We look among 11 sheets that contain tin for an ionisation energy of 4.733 eV, within 0.050 eV. The ionisation energy is computed for a single candidate at a time, using PBE in VASP. A separate method, PBEsol, was used earlier to relax the crystal structures. Earlier calculations supply one number per candidate: its band gap. The table gives these numbers.

\begin{tabular}{lr}
\hline
candidate & band gap (eV) \\
\hline
GeSnSb4Te2Se6 & 0.41 \\
GeSnS4 & 1.02 \\
PtSnSe3S & 0.81 \\
CdSnAs2S6 & 1.12 \\
GeSnSb4Se8 & 0.33 \\
GeSnSb4Te6Se2 & 0.54 \\
PtSnS4 & 1.26 \\
CdSnP2S6 & 1.86 \\
CrSnTe3 & 0.16 \\
PtSnSeS3 & 1.00 \\
PtSnSe2S2 & 0.76 \\
\hline
\end{tabular}

A rule of thumb guides the next pick. In earlier results for sheets that contain tin, those with a larger band gap mostly have a higher ionisation energy. PtSnSe2S2 comes first. It gives 5.409 eV. That is too high. So the next crystal should have a smaller band gap. We pick CrSnTe3, with 0.16 eV. It gives 4.749 eV. This crystal is the one that was sought, and the search stops.